### Finding the share of Ni replaced by Pd that gives FeCo2Ni5 (Pm) a chosen maximum zone-centre vibration frequency

Task: find the share of Ni replaced by Pd at which FeCo2Ni5 (Pm) has a maximum zone-centre vibration frequency of 263.49 cm⁻¹, give or take 2.00 cm⁻¹. Each run uses MACE-MPA-0 in MACE 0.3.16. Calculations can be run at 0, 40, 60, 80 and 100 %, and at no other setting.

A first calculation at 80 % gives 242.98 cm⁻¹. This falls short of the target. One result alone does not show the direction, so the next run is at 100 %. It returns 236.78 cm⁻¹.

Fit a straight line to the last two points. It meets the target at about 14 %. So the next run is at 0 %, the nearest setting, and gives 274.24 cm⁻¹. From the last two runs, a linear estimate gives roughly 29 %. The closest setting we can use is 40 %. There the value is 263.58 cm⁻¹. This meets the target of 263.49 cm⁻¹. We stop here.